# Searching over the biaxial strain in the (001) plane for a target density in CdGeAs2 (Amm2)

For CdGeAs2 (Amm2), which biaxial strain in the (001) plane gives a density of 5.10 g/cm³, to within 0.01 g/cm³? Calculations with PBE, run in the unnamed plane-wave code, will tell us. Calculations are possible at -2, -1, 0, +1 and +2 %, but not at any setting in between.

The first run, at 0 %, gives 5.18 g/cm³. The value so far is too high. Since stretching a crystal usually lowers its density, the next setting should be +2 %, which gives 5.10 g/cm³. This result is close enough to the target, so no further runs are needed.